At which pressure does the lattice parameter a of KLaHfTiO6 (F-43m) equal 7.97 Å, within 0.01 Å? SevenNet-l3i5 calculations in SevenNet are used to answer this. Runs are available at 0, 3, 6, 9 and 12 GPa and at no intermediate or further settings.

A first run at 0 GPa results in 8.06 Å. The result so far is too high. Since pressure usually shortens the lattice parameters, the next run used 3 GPa, which gave 8.01 Å. From the last two runs, a linear estimate gives roughly 5.4 GPa. The next run is therefore at 6 GPa, the nearest possible setting, and gives 7.97 Å. This is sufficiently close to the target of 7.97 Å, so the search ends after three runs.